Pressure needed for a target elastic constant C13 in Te (P3_121)

The question is which pressure brings the elastic constant C13 of Te (P3_121) to 21.3 GPa, within 0.8 GPa. It is answered with r2SCAN in VASP. Values are available at 0, 0.5, 1, 1.5 and 2 GPa. Other settings have no entries.

The search begins at 1 GPa, with a result of 24.7 GPa. This is too high. One run does not show which way to go, so a second run is made at 1.5 GPa. It gives 28.7 GPa.

A linear estimate from the last two runs gives about 0.58 GPa. We run at the nearest setting, 0.5 GPa, and get 21.0 GPa. That is within the tolerance. In total the search took three runs.